Finding the biaxial strain in its plane that gives RhO2 (single layer) a desired maximum zone-centre phonon frequency without LO shift

At which biaxial strain in its plane does the maximum zone-centre phonon frequency without LO shift of RhO2 (single layer) come to 528.25 cm⁻¹, within a tolerance of 2.00 cm⁻¹? To answer this, a series of PBEsol calculations was run in Quantum ESPRESSO. Calculations are available only at -2, -1, 0, +1 and +2 %, so the answer can be given only in terms of these settings.

A first calculation at 0 % gives a value of 553.10 cm⁻¹. This value is above the target, and to find out which way to proceed a second run is made at +2 %, which gives 526.96 cm⁻¹. The result is thus within the tolerance, which concludes the search after two runs.